Which of 11 sheets that contain sulfur reaches an electron affinity of 5.302 eV? A deviation of up to 0.060 eV is accepted. The candidates are calculated one after the other, using optB88-vdW in SIESTA 5.4.2. Known values of the band gap from earlier calculations are listed for all candidates.

| candidate | form | band gap (eV) |
|---|---|---|
| InS | single layer | 1.63 |
| ZrHfSe2S2 | single layer | 0.76 |
| ZrMoS4 | single layer | 0.00 |
| GaS | parallel, S over Ga | 1.85 |
| HfS2 | single layer | 1.24 |
| WS2 | single layer | 1.83 |
| ZrHfS4 | 2 layers | 1.05 |
| NbS2Cl2 | single layer | 1.52 |
| Pt2SnS6 | 2 layers | 1.45 |
| AlS | single layer | 2.24 |
| SnS2 | single layer | 1.37 |

Earlier results cover sheets that contain sulfur. Within this group, the electron affinity is mostly smaller when the band gap is larger. This trend guides the next choice. First, ZrHfS4 is tried. Its electron affinity is 5.400 eV. Since the value is too high, HfS2 follows. Its band gap of 1.24 eV is larger. The calculation gives 5.333 eV. Its value meets the target of 5.302 eV within the tolerance. The search stops with this crystal.